**Searching crystals that contain tellurium for a set minimum direct gap**

Among 10 crystals that contain tellurium, the aim was a minimum direct gap of 1.003 eV to within 0.030 eV. Each candidate was calculated in turn with LDA in GPAW 26.7.0. All structures had first been relaxed with HSE06.

Each candidate's mean atomic mass, known beforehand, is listed here.

```
candidate           mean atomic mass (u)
Na3VTe4 (P-43m)                    78.79
Zn2BeTeSe2 (P3m1)                  70.89
CdCu2SiTe4 (I-42m)                 97.25
Ge3PbTe4 (R3m)                    116.94
CdCuAgSiTe4 (I-4)                 102.79
Li3VTe4 (P-43m)                    72.77
SrGeTeO6 (P312)                    42.65
Sn2Te5 (C2/m)                     125.06
ZnAlSbTe (R3m)                     85.43
VAg3Te4 (P-43m)                   110.62
```

For crystals that contain tellurium, a higher mean atomic mass had mostly come with a smaller minimum direct gap in earlier results, so the search followed that trend.

The minimum direct gap of Ge3PbTe4, the first candidate, was 0.702 eV.

The value fell short of the target, so we moved to a lower mean atomic mass and took VAg3Te4 (110.62 u), which gave 0.475 eV.

The result for VAg3Te4 moved away from the target, against the rule of thumb, so the mean atomic mass was not all that counted. The search went on. To bring the value up, we picked CdCu2SiTe4, with a lower mean atomic mass of 97.25 u, and obtained 0.278 eV.

CdCu2SiTe4 did not follow the rule of thumb, and its result moved away from the target. The mean atomic mass was clearly not all that mattered, and we kept going. To bring the value up, we picked Na3VTe4, with a lower mean atomic mass of 78.79 u, and obtained 1.089 eV.

The linear estimate pointed to a mean atomic mass of about 80.75 u. Among the remaining candidates, ZnAlSbTe was nearest with 85.43 u, and it gave 0.983 eV.

It met the target of 1.003 eV, so no further crystals were examined.